The goal is to find the biaxial strain in the (001) plane that brings the band gap of KTaO3 (cubic perovskite) to 2.077 eV, with a tolerance of 0.010 eV. Each run is an RPBE calculation in PySCF. The atomic positions and cell shapes were relaxed with r2SCAN first. Keep in mind that runs exist for -2.4, -1.2, 0, +1.2 and +2.4 % only.

Starting at 0 %, we obtain 2.155 eV. The value lies above the target, and one run alone does not show the direction. So we also calculate at -1.2 % and get 2.182 eV. Drawing a straight line through the last two results, we expect the target at about +3.5 %. We run at the closest available setting, +2.4 %, and get 2.003 eV. The linear estimate from the last two runs is about +0.9 %. Of the available settings, +1.2 % is nearest. It gives 2.079 eV. This lies within the tolerance of the target, so no further runs are needed.